### Which of the crystals that contain sodium has the band gap we want

Which of these 12 crystals that contain sodium has a band gap of 1.94 eV, within 0.10 eV? We find out by running PBEsol+D3(BJ) in GPAW 26.7.0 on one candidate at a time. Before these calculations, we relax the crystal structures with a different method, PBEsol.

The mean atomic mass is known for each crystal, and we list it below:

| candidate | mean atomic mass (u) |
|---|---|
| Na4ZnCdS4 (I222) | 39.80 |
| Na2BeSnSe4 (I-42m) | 61.20 |
| NaP2HO6 (R32) | 18.19 |
| NaLiIn4Ag2S8 (C2) | 60.09 |
| NaLaMg4Bi4 (P2/m) | 109.50 |
| NaHS (Pmc2_1) | 18.69 |
| NaClO3 (P2_1/m) | 21.29 |
| NaLaMg4As4 (P2/m) | 55.88 |
| NaLiGeTeO6 (R3) | 32.62 |
| NaNO2 (Imm2) | 17.25 |
| NaLiCu2Se2 (Immm) | 52.49 |
| NaSb2 (cubic Laves) | 88.84 |

If we look at earlier results for crystals that contain sodium, a higher mean atomic mass mostly comes with a smaller band gap. We choose the next candidate with that in mind. We begin with Na2BeSnSe4 and get 0.30 eV. That lands too low. We choose NaLiGeTeO6, which has a lower mean atomic mass of 32.62 u, and get 3.12 eV. Fitting a straight line to the last two results, we land at a mean atomic mass of roughly 44.58 u. Among those left, Na4ZnCdS4 is closest with 39.80 u, and it gives 1.99 eV. This crystal fits 1.94 eV, and the search ends here after three runs.